Goal of this workflow: a density of 5.644 g/cm³ (within 0.020 g/cm³) for AgCl (rock salt), reached by adjusting the pressure. Each run is an r2SCAN calculation in VASP 6.6.1. The set of settings that can be run is fixed to 0, 1, 2 and 4 GPa.

We start at 0 GPa and get 5.594 g/cm³.

So far the value is too low, and pressure raises the density. That points to 1 GPa as the next setting, and it gives 5.699 g/cm³. The search ends without a match. The target 5.644 g/cm³ lies between the results for 0 GPa and 1 GPa, which are neighbouring settings, but neither result is within the tolerance. The closest is 0 GPa, with 5.594 g/cm³. A straight line between the two results reaches the target at about 0.5 GPa.